We searched 10 crystals that contain antimony for a minimum direct gap of 0.7 eV within 0.1 eV, calculating one candidate at a time with PBEsol in Quantum ESPRESSO. The table lists the volume per atom of each candidate, taken from earlier calculations.

```json
[
  {"candidate": "AlCdSbS", "structure": "R3m", "volume per atom (Å³)": 26.82},
  {"candidate": "AlBSbP", "structure": "P3m1", "volume per atom (Å³)": 19.26},
  {"candidate": "Al2GaIn2Sb5", "structure": "C2", "volume per atom (Å³)": 30.95},
  {"candidate": "Al3Ga2Sb4As", "structure": "Imm2", "volume per atom (Å³)": 27.52},
  {"candidate": "SrCaSb4O12", "structure": "P-31m", "volume per atom (Å³)": 14.01},
  {"candidate": "Al4Sb3As", "structure": "P3m1", "volume per atom (Å³)": 27.52},
  {"candidate": "B3SbP2", "structure": "Imm2", "volume per atom (Å³)": 13.35},
  {"candidate": "CuAgSb2Se4", "structure": "Pmn2_1", "volume per atom (Å³)": 24.25},
  {"candidate": "CaSb2O6", "structure": "P-31m", "volume per atom (Å³)": 13.45},
  {"candidate": "Al3Sb2P", "structure": "P3m1", "volume per atom (Å³)": 26.01}
]
```

The choice is guided by earlier results for crystals that contain antimony: where the volume per atom is larger, the minimum direct gap is mostly smaller.

1. We start with CaSb2O6, which gives 3.1 eV.
2. Above the target, hence Al3Ga2Sb4As next, whose volume per atom of 27.52 Å³ is larger. Result: 0.5 eV.
3. A linear estimate from the last two results points to a volume per atom near 26.44 Å³, so we take AlCdSbS (26.82 Å³), the nearest remaining, and get 0.2 eV.
4. Contrary to the rule of thumb, AlCdSbS moved the result away from the target. The volume per atom alone does not decide, and the search continues. Since the value is too low, we pick CuAgSb2Se4 with its smaller volume per atom (24.25 Å³) and obtain 0.7 eV.

That is within tolerance. This crystal is the one looked for, and the search ends.